At which biaxial strain in the (0001) plane does MgTe (wurtzite) attain a volume per atom of 34.083 Å³ (tolerance 0.040 Å³)? This is addressed with PBE calculations performed in VASP. Calculations are available only at the following settings: -1, -0.5, 0, +0.5 and +1 %.

An initial run at −0.5 % gives 34.259 Å³. The result so far is too high. Given that stretching a crystal usually gives it more volume, −1 % is chosen next and yields 34.056 Å³.

This agrees with the target within the tolerance. The search ends after two runs. By interpolation, the setting for a value of exactly 34.083 Å³ is approximately −0.933 %.